# How the biaxial strain in the (0001) plane sets the density of In2SeS (P-6m2)

Using SIESTA with LDA, we search for the biaxial strain in the (0001) plane at which the density of In2SeS (P-6m2) comes to 5.26 g/cm³ within 0.01 g/cm³. Runs can be carried out at -1, 0, +1 and +2 % but not in between or beyond these settings.

Our first run is at 0 % and gives 5.33 g/cm³. So far the value is too high. Since stretching a crystal usually lowers its density, the next run moves to the side that this points to, with +2 %, and gives 5.20 g/cm³. A linear estimate through the two most recent results points to about +1.1 %. At +1 %, the nearest setting available, we get 5.26 g/cm³. That does it. The run at +1 % gives 5.26 g/cm³, which meets the target after three runs.